### Matching a target minimum direct gap within crystals of space group I-42m

Goal: one of 8 crystals of space group I-42m with a minimum direct gap of 0.4 eV, within 0.1 eV. Candidates are calculated singly with r2SCAN+D3(BJ) in VASP.

I list below the known mean nearest-neighbour distance of the candidates, as obtained in earlier calculations.

| candidate | mean nearest-neighbour distance (Å) |
|---|---|
| LiAg2PS4 | 2.2204 |
| KAg2PS4 | 2.3199 |
| Cu2WS4 | 2.2512 |
| RbAg2PS4 | 2.3308 |
| Cu2HgSiTe4 | 2.5820 |
| CsAg2PS4 | 2.3502 |
| AlPO4 | 1.5931 |
| NaAg2PS4 | 2.2630 |

The choice follows what earlier results show for crystals of space group I-42m, namely that the minimum direct gap tends to fall as the mean nearest-neighbour distance rises.

My first run is for RbAg2PS4, and the result is 2.1 eV.

Above the target. A crystal with a larger mean nearest-neighbour distance comes next, Cu2HgSiTe4 with 2.5820 Å, giving 0.4 eV.

With this crystal the search is complete after two runs.